Effect of share of Ga replaced by In on the lattice parameter c of Al4Ga3As6P (Cm)

At which share of Ga replaced by In does the lattice parameter c of Al4Ga3As6P (Cm) reach 12.2472 Å, within 0.0200 Å? Calculations with PBE in VASP answer this question. Only the following settings are available for the runs: 0, 33.3, 66.7 and 100 %.

At 100 %, the first run gives 12.5054 Å. Because the opening run already used the outermost setting and came out too high, the search could move in one direction only. The next run used 33.3 %, with the result 12.2411 Å. Since the result falls within the tolerance of the target, the search ends. An interpolation between the runs places exactly 12.2472 Å at about 34.8 %.